Question: what biaxial strain in the (0001) plane gives GaAsO4 (P3_121) a volume per atom of 14.436 Å³, within 0.040 Å³? Runs at several settings with PBE in VASP answer it. The calculations are limited to -2, -1, 0, +1 and +2 %, and no other settings are possible.

At 0 % the result is 14.672 Å³. The value so far is too high. Since stretching a crystal usually gives it more volume, the next setting should lie on the side that corrects this, so the next run uses -1 %. It gives 14.455 Å³. With this, the target 14.436 Å³ is met within the tolerance. The search is complete.